Task: among 12 point defects in crystals that contain aluminium, find one with a defect formation energy of -1.244 eV to within 0.200 eV. Candidates are calculated one after another with LDA in CP2K.

The table below gives the maximum shift of a host atom of each candidate, taken from earlier calculations.

| candidate | crystal structure | defect | max. shift of a host atom (Å) |
|---|---|---|---|
| Al2GaAs3 | P3m1 | As-on-Ga antisite, cell of 24 atoms | 0.17 |
| Al6GaSb2As5 | R3m | As-on-Sb antisite (next to 4 Al), cell of 42 atoms | 0.14 |
| Al2TeSe | – | Te vacancy, sheet, cell of 35 atoms | 0.48 |
| AlIn2SbP2 | Imm2 | In-on-Al antisite, cell of 30 atoms | 0.15 |
| MgAlGaO4 | R3m | Al-on-Ga antisite, cell of 28 atoms | 0.06 |
| ScAl3 | Cu3Au type | N interstitial, cell of 33 atoms | 0.11 |
| Al8Te4SeS3 | – | Al vacancy (site 3 of 4), sheet, cell of 31 atoms | 1.60 |
| Al5InSb6 | Pm | Sb vacancy (site 5 of 6), cell of 23 atoms | 0.73 |
| Al3BAs2P2 | P3m1 | P vacancy (next to 4 Al), cell of 31 atoms | 0.27 |
| AlAs | zinc blende | As vacancy, cell of 53 atoms | 0.21 |
| AlGa5Sb2As4 | Cm | As vacancy (site 2 of 4), cell of 23 atoms | 0.86 |
| Al2AsP | P-4m2 | Al-on-As antisite, cell of 32 atoms | 0.17 |

Among point defects in crystals that contain aluminium, a larger maximum shift of a host atom mostly goes with a higher defect formation energy in earlier results. We use that to guide the choice. Run 1 is the As-on-Ga antisite in Al2GaAs3, and the defect formation energy comes out as 2.043 eV. Too high, so we chose the Al-on-Ga antisite in MgAlGaO4, with a smaller maximum shift of a host atom of 0.06 Å. It gives -3.311 eV. The linear estimate points to a maximum shift of a host atom of about 0.10 Å. Closest among the rest is the N interstitial in ScAl3, with 0.11 Å. Result: -1.202 eV. So this crystal is the one the search was after. Done after three runs.